The question is: what pressure brings the minimum direct gap of SrZr2PbO6 (Pmm2) to 3.35 eV, to within 0.01 eV? The calculations use PBE in SIESTA. For this question, the set of allowed settings is fixed: 0, 2.5, 5 and 7.5 GPa.

We start at 0 GPa. The result is 3.32 eV. The result of the first run, made at the edge of the range of settings, was below the target. This leaves settings on one side only. Of these, 2.5 GPa is run next, with the result 3.35 eV. The value is close enough to the target of 3.35 eV, so no further run is needed.